Searching point defects in crystals that contain selenium for a target change in volume per atom

Which of 12 point defects in crystals that contain selenium has a change in volume per atom of 1.62 %, within 0.10 %? To find out, I calculated the change in volume per atom with rev-vdW-DF2 in VASP for one candidate after another.

For reference, this table shows the distance to the site's neighbours of each candidate from earlier calculations.

| candidate | crystal structure | defect | mean distance to neighbours (Å) |
|---|---|---|---|
| NbMoTe2Se2 | P3m1 | V-doped, cell of 24 atoms | 2.6092 |
| AlInTeSe | P3m1 | 25% Sb | 2.6588 |
| Pt3TeSe2S3 | Cm | Fe-doped, cell of 27 atoms | 2.3973 |
| CrPtSe4 | P-3m1 | Sb-doped, cell of 24 atoms | 2.7583 |
| CrWSe4 | P-6m2 | P-doped, cell of 24 atoms | 2.4130 |
| Nb2WMoSe8 | Pmm2 | Br-doped, cell of 24 atoms | 2.6824 |
| WSeO | P-6m2 | 12.5% Nb | 2.1612 |
| HfTeSe | P-6m2 | W-doped, cell of 24 atoms | 2.5977 |
| Pt2Se3S | Pm | Rh-doped, cell of 24 atoms | 2.4621 |
| W2TeSe2S | P3m1 | 8.33% Br | 2.6818 |
| ZrWTe2Se2 | P3m1 | Sb-doped, cell of 24 atoms | 2.9717 |
| NbMoSe4 | P-6m2 | 25% Sb | 2.8272 |

In my earlier results for point defects in crystals that contain selenium, those with a larger distance to the site's neighbours mostly also have a larger change in volume per atom. I used this to guide the choice, but only within point defects in crystals that contain selenium.

The search began with W2TeSe2S with 8.33% Br, which gave a change in volume per atom of 0.22 %.

The value lies below the target, so I went on to NbMoSe4 with 25% Sb, whose distance to the site's neighbours is larger (2.8272 Å). It gave 1.61 %.

This crystal is the one I was looking for, so the search ends here.